### Which share of Br replaced by I gives the wanted refractive index for Cs2AgBiBr6 (Fm-3m)

For Cs2AgBiBr6 (Fm-3m), I need the share of Br replaced by I that brings the refractive index to 2.653, within 0.020. The runs use PBEsol in VASP. I can only run the calculation at 0, 16.7, 66.7, 83.3 and 100 %.

The first run, at 66.7 %, gives 2.593. The result is too low. With only one point I do not know which way to move, so I run 16.7 %: 2.400. From a straight line through the last two runs: about 82 %. Next run at 83.3 %, the closest I can use. Result: 2.663. This result is within the tolerance, so no further runs are needed.